Selecting from crystals that contain gallium by band gap

Target: a band gap of 2.15 eV, within 0.08 eV, among 9 crystals that contain gallium. Candidates are computed one by one using WC in GPAW. All crystal structures had been relaxed with r2SCAN before these calculations.

Each candidate with its known mean atomic mass:

| candidate | structure | mean atomic mass (u) |
|---|---|---|
| Ga2InBi2P | I-4m2 | 117 |
| GaInAsP | R3m | 73 |
| Ga3In2As5 | Imm2 | 81 |
| AgGaS2 | P3m1 | 60 |
| GaIn4Sb5 | Imm2 | 114 |
| GaGeSnSb3Te8 | Pm | 118 |
| GaH3NF3 | Aem2 | 18 |
| Al2GaSb3 | I-4m2 | 81 |
| LiGaSe2 | Pna2_1 | 59 |

Earlier results show that, for crystals that contain gallium, the band gap is mostly smaller when the mean atomic mass is higher. This guides which candidate comes next.

We start with GaInAsP, which gives 0.26 eV. Since the value is too low, we pick LiGaSe2 with its lower mean atomic mass (59 u) and obtain 2.12 eV. That matches 2.15 eV within tolerance, and this crystal is the one looked for, found after two runs.